Which of 9 crystals of four elements reaches a density of 2.987 g/cm³, within 0.300 g/cm³? To answer this, the density is calculated with r2SCAN in VASP 6.6.1, one candidate after another.

The search can draw on the mean atomic mass, known for every candidate and set out in the table below.

| candidate | mean atomic mass (u) |
|---|---|
| LiScTeS (Pmm2) | 52.89 |
| ScAl2B5P8 (Cm) | 25.05 |
| GaIn3Ag3Sb (Pm) | 107.44 |
| Ba2NbSnO6 (P4/mmm) | 58.23 |
| Hf2SiSnO8 (Pmmm) | 52.65 |
| Mg2AlGaAu4 (P-3m1) | 116.65 |
| Zr3HfC2N2 (Pmm2) | 63.02 |
| TiTa3Nb2C3 (Cm) | 90.28 |
| Al5SbAs2P2 (Imm2) | 46.85 |

Previous results for crystals of four elements suggest a common trend: where the mean atomic mass is higher, the density is mostly higher as well, and the search draws on this.

For the first candidate, Hf2SiSnO8, the result is 7.763 g/cm³.

The result is too high, so a candidate with a lower mean atomic mass is needed, and ScAl2B5P8, at 25.05 u, gives 2.782 g/cm³.

The search therefore ends with this crystal, which matches the target of 2.987 g/cm³ after two runs.